Target mean nearest-neighbour distance within a set of crystals of space group P-6m2

The task is to find, among 9 crystals of space group P-6m2, one with a mean nearest-neighbour distance of 2.46 Å within 0.01 Å. The mean nearest-neighbour distance is calculated with r2SCAN+rVV10+SOC in the unnamed code, candidate by candidate. The mean atomic mass is available for all candidates:

<table>
<tr><th>candidate</th><th>mean atomic mass (u)</th></tr>
<tr><td>AgPd2Sn</td><td>109.9</td></tr>
<tr><td>ZnSnS2</td><td>62.1</td></tr>
<tr><td>AgAu2Sn</td><td>155.1</td></tr>
<tr><td>ZnSnSe2</td><td>85.5</td></tr>
<tr><td>ZnPbS2</td><td>84.2</td></tr>
<tr><td>WSeS</td><td>98.3</td></tr>
<tr><td>Cu2AgSn</td><td>88.4</td></tr>
<tr><td>NbWMo2S8</td><td>60.4</td></tr>
<tr><td>ZnSnTe2</td><td>109.8</td></tr>
</table>

In earlier results for crystals of space group P-6m2, the mean nearest-neighbour distance is mostly larger where the mean atomic mass is higher. This is used to pick candidates.

NbWMo2S8 comes first and gives 2.42 Å. This is too low, so next is a crystal with a higher mean atomic mass: ZnSnS2, with 62.1 u. It gives 2.41 Å. Contrary to the rule of thumb, ZnSnS2 moved the result away from the target. Mean atomic mass alone does not decide it, and we go on. Since the value is too low, we pick ZnPbS2, whose mean atomic mass is higher at 84.2 u. The result is 2.45 Å. That matches the target of 2.46 Å, so this crystal is the one sought. The search ends after three runs.